The density of CeO2 (fluorite) should come to 6.88 g/cm³ (tolerance 0.20 g/cm³). The share of Ce replaced by Hf is varied, and each setting is calculated with PBE in CP2K. Calculations are limited to 0, 25, 50, 75 and 100 %.

Beginning with 100 %, the value comes out at 10.87 g/cm³.
First run used the outermost setting, and the value was too high. That leaves settings on one side only. Next: 75 %, which gives 9.73 g/cm³.
Continuing past the last setting, 25 % is tried and yields 7.78 g/cm³.
On a linear estimate the target lies at about 2 %. The closest setting that can be run is 0 %: 6.96 g/cm³.
This meets the target of 6.88 g/cm³. Search ends.